This section records a search for the biaxial strain in the (010) plane that brings the minimum optical phonon frequency of ZrHfTi2N4 (Pmmm) to 123.62 cm⁻¹, with a tolerance of 3.00 cm⁻¹. All runs use r2SCAN in the unnamed plane-wave code. Calculations are available only at the following settings: -0.8, 0, +0.8 and +1.6 %.

The search begins at 0 %, which gives 104.23 cm⁻¹. That falls short of the target, but one point alone does not indicate which way to go. A second run at +0.8 % gives 86.27 cm⁻¹. On a straight line through the two latest runs, the target falls at about -0.86 %. At -0.8 %, the nearest setting, the value is 121.97 cm⁻¹. That is close enough to 123.62 cm⁻¹, and no further runs are made. In total three runs were needed.